### Finding a crystal with a wanted electron affinity among films with (110) faces

Using r2SCAN in GPAW 26.7.0, I calculated the electron affinity for one candidate at a time, to find which of 11 films with (110) faces reaches 1.095 eV within 0.090 eV. Before these calculations, the structures were relaxed with PBE.

From earlier calculations, the band gap of every candidate is already known. The values are as follows.

```
candidate       crystal structure                    film  band gap (eV)
SiC(110)              zinc blende         7.7 Å, H-capped          2.474
AlCuTe2(110)                I-42d                  10.8 Å          1.166
Si(110)                      Ia-3         7.1 Å, H-capped          1.326
GaAs(110)             zinc blende                  18.3 Å          1.021
CsI(110)                CsCl type                  13.2 Å          4.069
InCuTe2(110)                I-42d                   8.9 Å          0.929
BeS(110)              zinc blende                  12.1 Å          3.210
BP(110)                         –  10 Å, P at the surface          0.758
TiSnSe4(110)                 Imma                   5.3 Å          0.702
ScAl2GaN4(110)               P4mm                   4.3 Å          1.414
BN(110)               zinc blende                  16.6 Å          3.119
```

Earlier results for films with (110) faces show that those with a larger band gap mostly have a smaller electron affinity. I used this to guide the choice of candidates. For BeS(110), the first candidate, the result was 3.584 eV. To bring the value down, the next crystal needed a larger band gap. I took CsI(110), with 4.069 eV, and the result was 1.126 eV. This crystal is therefore the one sought, found after two runs.